### Setting the volume per atom of ZnCd3S4 (Cm) through the choice of strain along [100] under uniaxial stress

For ZnCd3S4 (Cm), which strain along [100] under uniaxial stress brings the volume per atom to 23.821 Å³, within 0.030 Å³? Each trial is a Stillinger-Weber calculation in LAMMPS 22 Jul 2025. The available settings are -2.4, -1.2, 0, +1.2 and +2.4 %. There are no runs at any other setting.

The first run is at -1.2 % and gives 23.361 Å³. The value so far is too low. Since stretching a crystal usually gives it more volume, the next setting to try is +1.2 %, on the side that this points to. It gives 23.656 Å³. Draw a straight line through the last two points: it hits the target near +2.5 %. We take +2.4 %, the closest setting, and get 23.806 Å³. This lies within the tolerance of the target, and the search is done.